**Finding the right share of Al replaced by Sc for a chosen Debye temperature in AlN (zinc blende)**

At which share of Al replaced by Sc does the Debye temperature of AlN (zinc blende) reach 496 K, within 20 K? Calculations with PBEsol in VASP can answer this. Runs were possible at a fixed set of settings only. These were 0, 25, 50, 75 and 100 %.

The first run is at 0 %. It gives 917 K. The first run sat at one end of the range of settings, and its value was too high. That leaves only settings on one side. The next run uses 50 %. It gives 602 K. A straight line through the last two runs hits the target at about 67 %. The nearest available setting is 75 %. It gives 537 K. Draw a straight line through the last two points. It reaches the target near 91 %. At 100 %, the nearest option, the result is 495 K. That is within the tolerance, and the search ends.